YScN2 (C2): the biaxial strain in the (010) plane at which a target in-plane stress is reached

It is to be determined at which biaxial strain in the (010) plane an in-plane stress of −9.1 GPa ± 0.8 GPa is obtained for YScN2 (C2). PBEsol calculations are run in VASP for this. The runs are restricted to -2, -1, +1 and +2 %.

First, +2 % is tried. This gives 7.8 GPa. It is known that more stretching needs more tensile stress. With the current value too high, the search was therefore moved to −1 %, which gave −4.3 GPa. The last two runs are joined by a straight line, which meets the target at about −2.2 %. The nearest setting, −2 %, gives −8.9 GPa. The result lies close enough to the target, and no further runs are needed. In total, three runs were made.